Find, with PBEsol in VASP, the biaxial strain in the (100) plane that gives CoNi3Si8 (C2/m) a strain normal to the plane of 0.7 % within 0.1 %. The calculations can be run at -2, -1, +1 and +2 % and at no other setting.

First, at +2 %, the result is −1.1 %. So far the value is too low, and a crystal that is stretched in a plane usually gets thinner across it. This points to −1 %, giving 0.6 %. This is within the tolerance of the target, so the search ends.